### Which strain along [0001] under uniaxial stress brings Hf3Ti2N5 (R-3m) to the set transverse strain

For Hf3Ti2N5 (R-3m), the strain along [0001] under uniaxial stress is varied until the transverse strain is 0.337 % within 0.060 %. Each run is a PBE calculation in VASP. We can run at -2, -1, +1 and +2 %, nothing in between.

Run one is at +2 % and gives -0.553 %. Current result too low, and a crystal that is stretched in one direction usually shrinks across it, so the search moves to +1 %. Result: -0.283 %. A linear estimate from the last two runs points to about -1.3 %. The closest available setting, -1 %, gives 0.297 %. This is within the tolerance, so the search ends.